Calculations with r2SCAN+rVV10 in VASP are used to find out at which biaxial strain in the (0001) plane the volume per atom of Sb2Te3 (R-3m) equals 33.383 Å³, within 0.080 Å³. Only the following settings are available for runs: -3, -1.5, 0, +1.5 and +3 %.

A first calculation at +3 % yields 33.709 Å³.

Our current result is too high. We know that stretching a crystal usually gives it more volume, and this tells us to move to 0 %. There the value is 32.952 Å³.

A straight line through the last two runs reaches the target at about +1.7 %. The nearest available setting is +1.5 %, which gives 33.348 Å³.

Since this is within the tolerance, the search is finished after three runs.